### Screening crystals that contain oxygen by density

Among 11 crystals that contain oxygen, which one reaches a density of 4.1 g/cm³, to within 0.1 g/cm³? Candidates are calculated one by one with r2SCAN+D3(BJ) in GPAW.

For all candidates the mean atomic mass is known in advance:

| candidate | structure | mean atomic mass (u) |
|---|---|---|
| MgSnO2 | I4mm | 44 |
| GeO2 | Fd-3m | 35 |
| ZnO | rock salt | 41 |
| ZnBe3O4 | I-42m | 20 |
| CuO2 | R-3m | 32 |
| ScHO2 | R-3m | 19 |
| CdO | rock salt | 64 |
| Cu2O | Pn-3m | 48 |
| AlInO3 | R3m | 38 |
| ScHO2 | P2_1/m | 19 |
| InCuO | Cmme | 65 |

Among crystals that contain oxygen, the mean atomic mass and the density have mostly risen together in earlier results: where the mean atomic mass is higher, the density is usually higher. The search uses this as a guide.

First candidate: ZnO, with a density of 7.0 g/cm³. Since the value is too high, a lower mean atomic mass is needed. ScHO2 (R-3m) has 19 u and gives 3.3 g/cm³. A straight line through the last two results puts the target at a mean atomic mass of about 24 u. Of those left, ZnBe3O4 comes nearest (20 u). It gives 4.1 g/cm³. So this is the crystal that fits the target of 4.1 g/cm³. The search ends after three runs.